We calculate the mean nearest-neighbour distance of 17 crystals of space group R3m one by one with PBEsol in the unnamed plane-wave code until one reaches 2.60 Å within 0.04 Å. We already know the mean atomic mass of all candidates, as the following table shows.

```
candidate	mean atomic mass (u)
BaNiIr2	145
Mg2Zn5Te6S	84
Ga3In2Sb5	105
HgO	108
VWCN	65
TiTa2NbCo8	81
In2SbAs	107
Si7Sn3	55
KLiIBr	63
ZnHg4Te4Se	146
Hf2CO	96
Zn2AsF	56
CaSbCN	47
CaAsCN	35
Si9Ge5	44
YScGaInN4	47
ZrTiPb2O6	65
```

Among crystals of space group R3m, a higher mean atomic mass mostly goes with a larger mean nearest-neighbour distance, according to earlier results. The search uses this to pick candidates.

The first candidate is Si7Sn3, and its mean nearest-neighbour distance comes out at 2.41 Å. We are below the target and move to a higher mean atomic mass: TiTa2NbCo8, at 81 u, yields 2.45 Å. The result is too low, so we move to a crystal with a higher mean atomic mass: Hf2CO, with 96 u. It gives 2.10 Å. Against the rule of thumb, Hf2CO takes us further from the target. The mean atomic mass is clearly not all that counts, and we go on. To bring the value up, we take BaNiIr2, a crystal with a higher mean atomic mass of 145 u. The result is 2.60 Å. This is the crystal in question, and the search ends after four runs.